## Search over biaxial strain in the (0001) plane for the target volume per atom of ZnGeN2 (P3m1)

Runs with PBE+D3(BJ) in CP2K 2026.2 determine at which biaxial strain in the (0001) plane the volume per atom of ZnGeN2 (P3m1) equals 11.99 Å³, within 0.02 Å³. We can run calculations only at 0, +0.75, +1.5 and +2.25 %.

At 0 %, the first calculation yields 11.85 Å³.

The value so far is too low. Since stretching a crystal usually gives it more volume, the search moves to +0.75 %, which gives 11.99 Å³.

This lies within the tolerance of the target, so the search ends here.